Matching a desired volume per atom within a set of crystals that contain arsenic

The question here is which of 16 crystals that contain arsenic has a volume per atom of 21.3 Å³, within 0.7 Å³. The volume per atom is calculated one candidate at a time with PBE in the unnamed code. Known values of the mean atomic mass for the candidates are collected in this table.

| candidate | structure | mean atomic mass (u) |
|---|---|---|
| B3As5 | R-3m | 50.88 |
| ScGa3As2 | P6/mmm | 67.33 |
| Al5InAs6 | R3 | 58.27 |
| B5As2 | Amm2 | 29.13 |
| In4SbAs3 | P-43m | 100.73 |
| KAs3 | Cu3Au type | 65.97 |
| Al3InAs4 | P-43m | 61.93 |
| BiAs | wurtzite | 141.95 |
| Y2As | antifluorite | 84.24 |
| TaAs | I4_1md | 127.94 |
| YTiGeAs3 | R3 | 72.36 |
| InSb2As3 | P6/mmm | 97.18 |
| KHfAs | P6_3/mmc | 97.50 |
| Cd2As | cubic Laves | 99.91 |
| Sn4AsSe | P4mm | 104.79 |
| Tl3As2 | R-3c | 152.60 |

Among crystals that contain arsenic, a higher mean atomic mass has mostly gone together with a larger volume per atom in earlier results. The search uses this as a guide.

A first calculation, for InSb2As3, yields 29.0 Å³. This is too high, so a crystal with a lower mean atomic mass is next: Al5InAs6, whose mean atomic mass is 58.27 u. It gives 24.4 Å³. From a linear estimate through the last two results, the target lies near a mean atomic mass of 32.05 u. The closest remaining candidate is B5As2, at 29.13 u, which gives 12.4 Å³. Following a straight line through the last two results, the target should lie near a mean atomic mass of 50.74 u. The closest remaining candidate, B3As5 at 50.88 u, gives 16.9 Å³. The search was stopped after four runs. Its rule, together with the values obtained, points to a mean atomic mass somewhere between 50.88 u and 58.27 u, and no untried candidate lies there. The closest result was the one for Al5InAs6, which gave 24.4 Å³.